This search looks for the thickness of a film with (001) faces that brings the mean nearest-neighbour distance of MgS (rock salt) to 2.5414 Å, to within 0.0008 Å, using PET-OMAD-S in UPET. Runs are available at 7.8, 10.4, 13.1 and 15.7 Å and at no other settings.

The first run, at 15.7 Å, gives 2.5570 Å.

The search began at the edge of the range, where the result turned out too high. That narrowed the options to settings on one side only, and the following run, with 13.1 Å, gives 2.5511 Å.

Since the last step was on course but too small, the next run is placed further along, at 10.4 Å, and yields 2.5473 Å.

That moved in the right direction without quite getting there, and a run further on at 7.8 Å gives 2.5418 Å.

With that, the target of 2.5414 Å is met within the tolerance, and four runs turned out to be enough.